The target is a longitudinal speed of sound of 5.501 km/s within 0.200 km/s. Candidates are 8 crystals that contain carbon, calculated successively with LDA in CP2K.

The mean atomic mass, already known, is listed for each candidate:

| candidate | mean atomic mass (u) |
|---|---|
| TiC (rock salt) | 29.9 |
| Cu2C (antifluorite) | 46.4 |
| Sc4CN3 (Pm-3m) | 29.2 |
| ZrC (rock salt) | 51.6 |
| Ge7C (Pmn2_1) | 65.1 |
| SiC (rock salt) | 20.0 |
| SiC (P-6m2) | 20.0 |
| Si3SnC2 (P321) | 37.8 |

Earlier results for crystals that contain carbon show that a higher mean atomic mass mostly goes with a lower longitudinal speed of sound, which guides the choice. We start with SiC (P-6m2), whose longitudinal speed of sound comes out as 11.770 km/s. Since the value lies above the target, we turn to Ge7C, whose mean atomic mass is higher at 65.1 u. It gives 5.372 km/s. The search stops here: this is the crystal sought.